We look for an effective electron mass of 0.37 mₑ, within 0.01 mₑ, among 10 crystals that contain selenium. Each candidate is calculated in turn with MS-B86bl in VASP.

Earlier calculations give the following values of band gap for the candidates.

| candidate | structure | band gap (eV) |
|---|---|---|
| Ga2Cu2Se3S | C2 | 0.43 |
| Ga2Cu2SeS3 | C2 | 0.80 |
| SrSe | CsCl type | 1.84 |
| Ca3SeS2 | P-3m1 | 2.70 |
| Ba3SeS2 | P-3m1 | 2.53 |
| GaCuSeS | Cc | 0.62 |
| BaSe | CsCl type | 1.67 |
| Zn3Te2Se | Imm2 | 1.25 |
| Sr3SeS2 | P-3m1 | 2.82 |
| CaSe | CsCl type | 1.26 |

Earlier results for crystals that contain selenium show that those with a larger band gap mostly have a larger effective electron mass. This guides the choice of the next candidate.

The first candidate is Ca3SeS2, with an effective electron mass of 0.43 mₑ.

Since the value lies above the target, we take SrSe, whose band gap is smaller at 1.84 eV. Its result is 0.42 mₑ.

Too high, so a smaller band gap is wanted next. BaSe, with 1.67 eV, gives 0.37 mₑ.

So this crystal meets the target 0.37 mₑ, and no further candidates need to be checked.